**Identifying a crystal with a specified band gap among crystals that contain potassium**

Among 13 crystals that contain potassium, we searched for one with a band gap of 3.00 eV to within 0.30 eV. Each candidate was calculated in turn with r2SCAN as implemented in Quantum ESPRESSO 7.5. Before these calculations, the structures were relaxed with PBEsol, which is a different method.

Each candidate is listed below with its known mean atomic mass.

| candidate | structure | mean atomic mass (u) |
|---|---|---|
| K2PdBr4 | P4/mmm | 72 |
| KLaSiCO6 | Pmn2_1 | 31 |
| CsKH2F4 | I422 | 31 |
| K2AuP | Cmcm | 77 |
| KNa | CsCl type | 31 |
| K2AgP | Cmcm | 54 |
| K2MgF4 | I4/mmm | 25 |
| CsKHCl | P4mm | 52 |
| K2PdBr3Cl | Amm2 | 66 |
| RbKHg7 | P3m1 | 170 |
| KLiZnS2 | I-4m2 | 35 |
| KNbO3 | cubic perovskite | 36 |
| KHF2 | I4/mcm | 20 |

For crystals that contain potassium, earlier results indicate that the band gap is mostly smaller where the mean atomic mass is higher. The choice of candidates follows this trend.

The first calculation, for KNbO3, gave 1.98 eV. The last result fell short of the target. We therefore moved to a lower mean atomic mass and calculated KHF2 (20 u), obtaining 7.93 eV. The last result exceeded the target. We therefore moved to a higher mean atomic mass and calculated KLiZnS2 (35 u), obtaining 3.15 eV. It is therefore the crystal that was looked for. The search required three runs.